PET-OMat-S+D3(BJ) calculations in UPET 0.3.1 are used to find the share of Mn replaced by Ti at which Ca2Mn3O8 (C2/m) has a lattice parameter b of 5.9078 Å, to within 0.0050 Å. The available settings are 0, 33.3, 66.7 and 100 %, and no runs can be made at other values.

First run at 100 %: 6.0796 Å. The first run used a setting at one end of the available range, and its value came out too high. Only settings on one side remain, so the next run uses 33.3 %. It gives 5.9219 Å.

Still short of the target. Going further, to 0 %, gives 5.9104 Å. This meets the target within the tolerance, and no further runs are needed.